### Selecting from films with (10-10) faces a crystal with a wanted surface energy

Exercise: which of 11 films with (10-10) faces has a surface energy of 1.556 J/m², within 0.100 J/m²? The surface energy is calculated with PBEsol in GPAW 26.7.0, one candidate at a time. From earlier calculations, the candidates have the following values of mean nearest-neighbour distance.

```json
[
  {"candidate": "Mg2Cu3Si(10-10)", "crystal structure": "P6_3/mmc", "film": "4.3 Å", "mean nearest-neighbour distance (Å)": 2.525},
  {"candidate": "Ti(10-10)", "crystal structure": "hcp", "film": "5.0 Å", "mean nearest-neighbour distance (Å)": 2.725},
  {"candidate": "CsTaTe3(10-10)", "crystal structure": "P6_3/mmc", "film": "13.8 Å", "mean nearest-neighbour distance (Å)": 2.984},
  {"candidate": "Hf2TiN3(10-10)", "crystal structure": "P-3m1", "film": "5.4 Å", "mean nearest-neighbour distance (Å)": 2.022},
  {"candidate": "Li3P(10-10)", "crystal structure": "P6_3/mmc", "film": "14.6 Å", "mean nearest-neighbour distance (Å)": 2.382},
  {"candidate": "Ru2B3(10-10)", "crystal structure": "P6_3/mmc", "film": "5.0 Å", "mean nearest-neighbour distance (Å)": 1.970},
  {"candidate": "Na2Li4InSb(10-10)", "crystal structure": "R-3m", "film": "4.2 Å", "mean nearest-neighbour distance (Å)": 2.820},
  {"candidate": "Zn(10-10)", "crystal structure": "hcp", "film": "13.6 Å", "mean nearest-neighbour distance (Å)": 2.586},
  {"candidate": "Hf(10-10)", "crystal structure": "hcp", "film": "8.2 Å", "mean nearest-neighbour distance (Å)": 3.038},
  {"candidate": "HfTa2C3(10-10)", "crystal structure": "P-3m1", "film": "5.5 Å", "mean nearest-neighbour distance (Å)": 2.038},
  {"candidate": "Fe2Si(10-10)", "crystal structure": "P-3m1", "film": "13.5 Å", "mean nearest-neighbour distance (Å)": 2.348}
]
```

Earlier results for films with (10-10) faces show that a larger mean nearest-neighbour distance mostly goes with a lower surface energy. This guides the choice.

1. The search begins with CsTaTe3(10-10), giving 0.108 J/m².
2. This is too low, so a crystal with a smaller mean nearest-neighbour distance comes next: Mg2Cu3Si(10-10), with a mean nearest-neighbour distance of 2.525 Å. It gives 1.368 J/m².
3. The last two results, on a straight line, meet the target at a mean nearest-neighbour distance of about 2.457 Å. Nearest among those left: Li3P(10-10), 2.382 Å, giving 1.510 J/m².

Its value matches 1.556 J/m² within the tolerance, so this is the crystal looked for.